Goal: find the share of Au replaced by Cu that gives ScAu (CsCl type) a bulk modulus of 114 GPa, to within 1 GPa. Each run is a PBEsol calculation in Quantum ESPRESSO. We can only run the calculations at 0, 25, 50, 75 and 100 %.

At 75 %, the first run gives 105 GPa. Below target. With only one run the direction is unclear, so we test 50 %, which gives 109 GPa. A straight line through the last two points gives about 19 %. The nearest available setting is 25 %. It yields 114 GPa. This is within the tolerance, so the search ends.

Here are all the runs, in the order they were carried out.

```
share replaced (%)  bulk modulus (GPa)
75                                 105
50                                 109
25                                 114
```